Dependence of the mean nearest-neighbour distance of TiMoS4 (P-6m2) on the biaxial strain in the (0001) plane and search for a target value

The question addressed here is which biaxial strain in the (0001) plane yields a mean nearest-neighbour distance of 2.3862 Å for TiMoS4 (P-6m2), within 0.0030 Å. It is answered by r2SCAN+D3(BJ) calculations in VASP 6.6.1. The settings accessible to the calculations are restricted to -3, -1.5, 0, +1.5 and +3 %.

At 0 %, a value of 2.4127 Å is obtained. Because stretching a crystal usually moves its atoms apart, and the current value is too high, the search was moved to −3 %. There, 2.3877 Å was obtained. The target value, 2.3862 Å, is thus reached within the tolerance, and the search was stopped.